We search 11 crystals that contain aluminium for an effective hole mass of 0.177 mₑ, within 0.010 mₑ. Each candidate is calculated in turn with r2SCAN in VASP. For each candidate, the band gap is known from earlier work. The table collects these results.

```
candidate,structure,band gap (eV)
TaAlPb2O6,Pmm2,1.889
Al3Ga3Sb4As2,Cm,0.752
AlIn4BN6,P3m1,0.398
AlGa2In2P5,Cm,1.831
Sc3Al3Ga2N8,Cm,1.929
Al3In2B3N8,Pm,2.382
Al5GaSb4As2,Pm,1.253
Al2AgAsSe2,I-4m2,1.413
AlIn5As4P2,Pmm2,0.676
Al4Sb3As,R3m,0.823
GaAlAs2,Pmc2_1,1.391
```

In earlier results for crystals that contain aluminium, the band gap and the effective hole mass mostly rise together. A larger band gap thus points to a larger effective hole mass. This guides the choice. The first candidate is Al5GaSb4As2. Its effective hole mass comes out at 0.203 mₑ. Too high. The next candidate should have a smaller band gap. Al4Sb3As, at 0.823 eV, gives 0.217 mₑ. Al4Sb3As does not follow the rule of thumb. Its result is further from the target. Other factors besides the band gap must matter. We go on. Since the result is too high, AlIn5As4P2 comes next. Its band gap of 0.676 eV is smaller. The calculation gives 0.126 mₑ. The last two results define a straight line. It meets the target at a band gap of about 0.758 eV. Al3Ga3Sb4As2, at 0.752 eV, is nearest among those left. It yields 0.180 mₑ. This meets the target of 0.177 mₑ, so the search ends here.